Calculations with MACE-MPA-0+D3(BJ) in MACE were used to locate the biaxial strain in the (0001) plane at which the mean nearest-neighbour distance of TiSnS4 (P3m1) came to 2.4833 Å, within 0.0020 Å. Only the settings -2, -1, 0, +1 and +2 % were available for the calculations.

We started at +2 % and obtained 2.5171 Å. The next step followed from the fact that stretching a crystal usually moves its atoms apart. Given that the value so far was too high, 0 % was evaluated and produced 2.4994 Å. A linear estimate based on the last two runs gave about -1.8 %, and the next calculation was made at the nearest setting, -2 %. It gave 2.4821 Å. This met the target of 2.4833 Å within the tolerance, completing the search after three runs.

For reference, the complete set of runs is tabulated below in the order of execution.

| strain (%) | mean nearest-neighbour distance (Å) |
|---|---|
| 2 | 2.5171 |
| 0 | 2.4994 |
| -2 | 2.4821 |